# Choice of the pressure for a given Drude plasma energy of AlNi (CsCl type)

At which pressure does the Drude plasma energy of AlNi (CsCl type) reach 7.42 eV, within 0.01 eV? We answer this with PBEsol calculations in the unnamed code. The choice of setting is limited to 0, 3, 6, 9 and 12 GPa.

The first run, at 0 GPa, gives 7.24 eV.

The search started at an end of the range. That result is too low. The remaining settings all lie on one side. We run 3 GPa next and obtain 7.30 eV.

From a straight line through the last two points, the target lies at about 9.0 GPa. The run at 9 GPa gives 7.41 eV.

At 9 GPa, the result of 7.41 eV lies within tolerance of the target. The search ends here.